Our aim was to locate the biaxial strain in the (10-10) plane at which LaAlO3 (R-3c) has a density of 6.303 g/cm³, allowing a deviation of 0.010 g/cm³, and we did this through a series of PET-OMat-S calculations in UPET. The calculations could only be carried out at -1, 0, +1 and +2 %, so the answer has to be read from these settings.

At 0 %, the first calculation returned 6.377 g/cm³. Since stretching a crystal usually lowers its density, and the value found so far was too high, the search shifted to +1 %, where the result was 6.306 g/cm³. That is close enough to the target of 6.303 g/cm³, and no further runs were needed.